### Searching over the thickness of a film with (110) faces for a wanted mean nearest-neighbour distance of IrO2 (Pa-3)

Which thickness of a film with (110) faces gives IrO2 (Pa-3) a mean nearest-neighbour distance of 1.9315 Å? A result within 0.0030 Å counts as a hit. Runs are made with r2SCAN+D3(BJ)-ATM in the unnamed plane-wave code. Only a fixed set of settings is available. These are 3.4, 5.2, 6.9 and 8.6 Å.

The first run is at 3.4 Å. It gives 1.8926 Å.
The first run was made at an extreme setting. Its result was too low. That leaves only the settings on one side. The next choice is 6.9 Å, which gives 1.9303 Å.
The value lies within the tolerance. We stop after two runs.